Finding the pressure that gives SiPbTeC (R3m) a chosen volume per atom

This section looks for the pressure at which SiPbTeC (R3m) has a volume per atom of 25.704 Å³. A deviation of 0.100 Å³ is allowed. The calculations use rVV10 in the unnamed plane-wave code. Runs are possible only at the following settings: 0, 1, 2 and 3 GPa.

The search begins at 0 GPa. Here the result is 27.355 Å³. So far the result is too high. Since pressure lowers the volume per atom, the next setting should be 2 GPa. The run with 2 GPa gives 25.673 Å³. The result matches 25.704 Å³ within the tolerance. So the search stops after two runs.